Matching a chosen effective hole mass within crystals that contain tin

We are looking for a crystal with an effective hole mass of 1.55 mₑ, give or take 0.10 mₑ, among 14 crystals that contain tin. Each candidate is calculated in turn with PBEsol, using GPAW. The table below gives the minimum direct gap of every candidate, taken from earlier calculations.

```
candidate,structure,minimum direct gap (eV)
Ba3ZrSn2O9,P-3m1,2.96
HfSnSO2,P4/mmm,0.65
TiCd2SnO6,R3,2.31
GeSnS4,I-4,1.97
Li2SnPbI6,P4/mmm,0.45
SiSnC2,R3m,2.12
MgAg2SnS4,I-4,0.67
RbKSn2O3,R-3m,0.89
TiSnPb2O6,Amm2,2.18
TiSnO3,I4/m,1.07
WSn3Pb3O12,R3,2.25
Sc2SnPbO6,R-3,3.34
Rb2SnPbF6,P4/mmm,1.87
KYSn2O6,Amm2,2.32
```

Earlier results for crystals that contain tin show that those with a larger minimum direct gap mostly have a larger effective hole mass, which guides the choice here. The calculation for Li2SnPbI6, the first candidate, gives 0.05 mₑ. Below target, hence a candidate with a larger minimum direct gap: TiSnO3, with 1.07 eV, giving 0.74 mₑ. By a linear estimate the target sits at a minimum direct gap of about 1.80 eV, so the next candidate is Rb2SnPbF6, with 1.87 eV, the nearest of those left. Result: 0.26 mₑ. With Rb2SnPbF6 the value moved away from the target rather than towards it, which shows that minimum direct gap is not the whole story. The search continues. Since that is too low, KYSn2O6 is run next for its larger minimum direct gap (2.32 eV). It gives 1.60 mₑ. This is within tolerance, so the answer is KYSn2O6, with 1.60 mₑ against a target of 1.55 mₑ. In all, four runs were needed.